### A search among crystals of four elements for a given band gap

Which of 11 crystals of four elements has a band gap of 3.786 eV, to within 0.400 eV? To answer this, candidates are calculated one after another with G0W0@PBEsol, using VASP. The structures used here were relaxed beforehand with PBEsol.

The search can draw on the mean atomic mass, which is known for each candidate and listed below.

<table>
<tr><th>candidate</th><th>mean atomic mass (u)</th></tr>
<tr><td>Sc2TiSiO7 (Cm)</td><td>25</td></tr>
<tr><td>Li2CdGeO4 (C2/m)</td><td>33</td></tr>
<tr><td>CsKHfF6 (P3m1)</td><td>52</td></tr>
<tr><td>Cs2LiGaF6 (P-3m1)</td><td>46</td></tr>
<tr><td>AlGaB2N4 (Amm2)</td><td>22</td></tr>
<tr><td>Al2In3SbAs4 (Cm)</td><td>82</td></tr>
<tr><td>CaHfSO2 (P4/mmm)</td><td>57</td></tr>
<tr><td>MgCd3Se2S2 (P3m1)</td><td>73</td></tr>
<tr><td>HfTiNi2Si2 (P-4m2)</td><td>67</td></tr>
<tr><td>AlInSbAs (Pmm2)</td><td>85</td></tr>
<tr><td>Ba2NbAlO6 (Fm-3m)</td><td>49</td></tr>
</table>

Among crystals of four elements, earlier results indicate that a higher mean atomic mass mostly goes with a smaller band gap. The selection of candidates is guided accordingly.

The first candidate is HfTiNi2Si2, whose band gap comes out as 1.080 eV. The result lies below the target. Accordingly, Ba2NbAlO6 was selected, whose mean atomic mass of 49 u is lower. Its calculation yielded 4.630 eV. The last two results, taken on a straight line, point to a mean atomic mass of approximately 53 u. This is best matched among the remaining crystals by CsKHfF6, with 52 u. The result was 10.695 eV. For CsKHfF6, the rule of thumb did not hold: the result moved away from the target. Evidently more than the mean atomic mass is involved, and the search proceeds. As the value is too high, the search moved to a higher mean atomic mass, taking CaHfSO2 (57 u). The outcome was 3.484 eV. The result matches the target of 3.786 eV, so this is the crystal that was looked for.